## Search over pressure for a target mean nearest-neighbour distance of PdTe2 (CdI2 type)

The aim is a mean nearest-neighbour distance of 2.73 Å for PdTe2 (CdI2 type), within 0.01 Å, and the pressure needed for it is determined by calculation (rVV10, VASP). Runs are possible at 0, 1.5, 3 and 6 GPa and at no other settings.

A first run was made at 0 GPa, giving 2.77 Å. With the value so far being too high, the search is moved towards 1.5 GPa, because pressure usually brings the atoms closer together. This run gives 2.76 Å.

According to a straight line through the last two points, the target lies at about 6.0 GPa. A run at the nearest setting, 6 GPa, yielded 2.73 Å. As the target is reached within the tolerance, the search is stopped. Three runs were made in all.